The search covers 13 point defects in crystals that contain selenium, looking for one with a maximum gap near the Fermi level of 1.94 eV, within 0.07 eV. Each candidate is calculated separately with r2SCAN in VASP.

Earlier calculations give the change in volume per atom of each candidate, as listed below.

```
candidate    crystal structure                      defect  change in volume (%)
Cd4Hg2SeS5                P3m1  Al-doped, cell of 36 atoms                −0.487
Zn2SeS                   P-4m2   P-doped, cell of 32 atoms                 0.014
In2CdSe4                 P-42m   P-doped, cell of 28 atoms                 0.103
Mo3Se4                     R-3  Te-doped, cell of 28 atoms                 0.749
Cd2SeS                    P3m1                    6.25% Ga                −0.423
Mg2Pb4SeS5                P3m1  Sb-doped, cell of 36 atoms                −0.888
Zn3HgSe2S2                Pmm2  Te-doped, cell of 32 atoms                 2.455
Zn3SeS2                    R3m                    8.33% Cl                 2.267
Te5Se                       C2  Sb-doped, cell of 36 atoms                −0.938
CdSe                  wurtzite                    12.5% Be                −6.048
Zn3Se2S                   P3m1  As-doped, cell of 24 atoms                 1.076
CuBiSeO                 P4/nmm   S-doped, cell of 32 atoms                −0.864
Al3CuAs2Se2              P-4m2   P-doped, cell of 32 atoms                −0.699
```

A pattern from earlier results for point defects in crystals that contain selenium helps here: those whose change in volume per atom is larger mostly have a maximum gap near the Fermi level that is larger.

For As-doped Zn3Se2S, the first candidate, the result is 1.81 eV.

The result is too low. Aiming higher, we pick a candidate with a larger change in volume per atom, namely Zn3SeS2 with 8.33% Cl with 2.267 %, and obtain 1.97 eV.

That is close enough to the target to end the search, after two runs, with this crystal.